Here the goal is a Poisson's ratio of 0.40 for KF (rock salt), within 0.01, and the setting to vary is pressure. All runs use PET-OMAD-S in UPET. The available runs are at 0, 5, 10 and 15 GPa, and computing at any other setting was not possible.

I began at 10 GPa and got 0.36.

To see which way to go from a value that is too low, a second run at 0 GPa is needed. It gives 0.26.

A straight line through the last two runs reaches the target at about 14.0 GPa. The nearest available setting is 15 GPa, which gives 0.40.

With that, the target is met within tolerance and no further runs are needed.